### The transverse speed of sound of crystals that contain copper and a search for a target value

We look for a transverse speed of sound of 3.694 km/s, within 0.060 km/s, among 11 crystals that contain copper. The transverse speed of sound is calculated with PET-MAD-S 1.6 in UPET, one candidate at a time.

We already know the volume per atom of each candidate from earlier calculations:

```
candidate    structure  volume per atom (Å³)
GaCuSeS           P3m1                  20.6
Cu3SbS4           Amm2                  18.7
Al2CuIr         P4/mmm                  13.2
LuYCuOs          F-43m                  19.3
GaCo2CuO4         C2/m                  10.0
Cu2RuMo         P4/mmm                  13.2
Al2CuAgTe4        Aem2                  29.2
CaCuN         P6_3/mmc                  13.4
CuAg5Sn6           R-3                  22.5
Al3Cu       Cu3Au type                  14.5
TlCuSeS            P-4                  23.8
```

Earlier results give us a rule of thumb for crystals that contain copper. When the volume per atom is larger, the transverse speed of sound is mostly lower. This guides which candidate we try.

The first candidate is GaCuSeS. Its transverse speed of sound comes out as 2.296 km/s. Too low. The next candidate should have a smaller volume per atom. We choose Al2CuIr, whose volume per atom is 13.2 Å³, and get 2.930 km/s. That is too low. So next we pick a crystal with a smaller volume per atom: GaCo2CuO4, at 10.0 Å³. It gives 3.698 km/s. The search is over after three runs: this crystal is the one we were looking for.